The lattice parameter c of Al3GaO6 (R3) depends on the share of Al replaced by Sc. We look for the setting that gives 13.31 Å, within 0.05 Å. Each run uses MACE-MPA-0 in MACE 0.3.16. Our data set gives results at 0, 33.3, 66.7 and 100 % only.

We start at 0 %. The result is 13.22 Å. With the first run placed at the extreme end of the range and its result too low, the search could only move in one direction. 33.3 % was therefore tried next, giving 13.47 Å. The search ends without a match. Results for 0 % and 33.3 % bracket the target of 13.31 Å, but both miss the tolerance. We report 0 % as the closest, at 13.22 Å. Linear interpolation puts the target near 12 %.